Among 16 crystals of space group Amm2 that contain platinum, which has a density of 7.14 g/cm³? We accept a deviation of 0.30 g/cm³. The density comes from PET-OMat-S calculations in UPET, one candidate at a time. We already have the mean atomic mass for all candidates. The table lists it.

```
candidate    mean atomic mass (u)
TiAl3NiPt                   63.76
MnFeNi5Pt                   74.92
Fe2CoNi8Pt                  69.60
La2PtSi6                    71.27
Al4CoNiPt2                  76.96
Fe2NiCu4Pt                  77.46
La2AuPt3Si4                117.24
NiPt5Si3                   124.26
Ti3Ga2Pt3B                  97.68
Cr3Pt2Re3                  138.10
Al3Pt3BC                    86.13
Zr2NiPt                    109.06
In3Pt3BC                   119.07
AlGa7Pt4                   107.95
Ga3Pt3BC                   102.15
TiAl3CuPt                   64.57
```

A guide for crystals of space group Amm2 that contain platinum: when the mean atomic mass is higher, the density is mostly higher. Earlier results show this.

We start with Al3Pt3BC, which gives 9.53 g/cm³.

This lies above the target. We move to a lower mean atomic mass and pick TiAl3NiPt (63.76 u). It gives 7.39 g/cm³.

The target was 7.14 g/cm³, and this crystal meets it. We stop after two runs.